Choice of a crystal with a prescribed longitudinal speed of sound from crystals that contain tantalum

Which of 12 crystals that contain tantalum comes to a longitudinal speed of sound of 5.006 km/s, within 0.090 km/s? Calculations with r2SCAN in the unnamed plane-wave code, made one candidate at a time, answer this. For all candidates the mean atomic mass is known beforehand, as shown here.

```
candidate     structure  mean atomic mass (u)
TaVC2             P-3m1                  64.0
ZrTaAl2          P4/mmm                  81.5
Ta2VN3              P-6                  75.8
TaW7              P-4m2                 183.5
TaMoC2             Pmm2                  75.2
TaMoN2             Pmm2                  76.2
TaAg4              I4/m                 122.5
TaNbMo             P3m1                 123.3
TaAlCo2          P4/mmm                  81.4
Hf6Ta2Si2GeC         C2                 131.1
TaMo2C2N          P-3m1                  68.5
Ta2MoCN2           Amm2                  83.0
```

The choice was guided by earlier results for crystals that contain tantalum, in which a higher mean atomic mass mostly came with a lower longitudinal speed of sound. I began with Ta2VN3, which gave 6.759 km/s. The value was too high. Hf6Ta2Si2GeC has a higher mean atomic mass (131.1 u) and gave 5.072 km/s. That places the crystal within the tolerance, and the search among the candidates ended there.